## Search over share of N replaced by C for a target distance to the site's neighbours in ScAl2Ga3N6 (Cm)

Goal: find the share of N replaced by C at which ScAl2Ga3N6 (Cm) has a distance to the site's neighbours of 1.9805 Å within 0.0020 Å, using SevenNet-l3i5+D3(BJ) calculations in SevenNet 0.13.0. At settings other than 0, 5.56, 8.33 and 16.67 %, no runs can be done.

First run: 8.33 %, giving 1.9879 Å.
One point cannot show which way lowers the value, so a second run is made at 16.67 %: 2.0153 Å.
Drawing a straight line through the last two points puts the target near 6.1 %, so 5.56 % comes next and gives 1.9858 Å.
Still short of the target, so the search continues to 0 %: 1.9753 Å.
Outcome: no setting qualifies. The target, 1.9805 Å, sits between the results for the adjacent settings 0 % and 5.56 %, and both miss the tolerance. Best is 0 %, at 1.9753 Å. A linear estimate places the target near 2.8 %.